# Search over biaxial strain in the (0001) plane for a set strain normal to the plane in InNi2SbO6 (R3)

For InNi2SbO6 (R3), the biaxial strain in the (0001) plane is varied until the strain normal to the plane comes within 0.20 % of 1.77 %. All runs use MACE-MPA-0 in MACE 0.3.16. The settings that can be computed are -2, -1, +1 and +2 %.

First run: -1.74 % at +2 %. So far the result is too low. Since a crystal that is stretched in a plane usually gets thinner across it, the search moves to -1 %. The value there is 0.94 %.

A linear estimate from the last two runs puts the target near -1.9 %. The run is made at -2 %, the closest available setting. The result is 1.89 %. This lies close enough to the target of 1.77 %. The search stops after three runs.